The search described below seeks the biaxial strain in the (010) plane at which ZnPbS2 (Cm) has a volume per atom of 23.147 Å³, within 0.050 Å³, with every run done with PBEsol in SIESTA 5.4.2. Runs are available at -1.5, -0.75, 0, +0.75 and +1.5 % and at no other settings, which means the setting in question can only be one of these.

A first calculation at 0 % yields 23.395 Å³.
It is known that stretching a crystal usually gives it more volume. With the current value too high, this pointed the search toward -0.75 %, and the run there gave 23.139 Å³.
This lies within the tolerance, so the search ends here after two runs.